The task is to set the share of Ca replaced by Cd so that the formation energy of CaCO3 (Pnma) is −1.5135 eV/atom, give or take 0.0500 eV/atom. We use r2SCAN calculations in VASP 6.6.1. Only the following settings are possible for the runs: 0, 25, 50, 75 and 100 %.

At 75 %, the first run gives −1.7303 eV/atom. This is below the target. We cannot yet tell which way to move. A second run at 25 % gives −2.2085 eV/atom.

From the last two runs, a straight line puts the target near 98 %. We use 100 %, which is nearest. This gives −1.4904 eV/atom. So the target of −1.5135 eV/atom is met within the tolerance. It took three runs.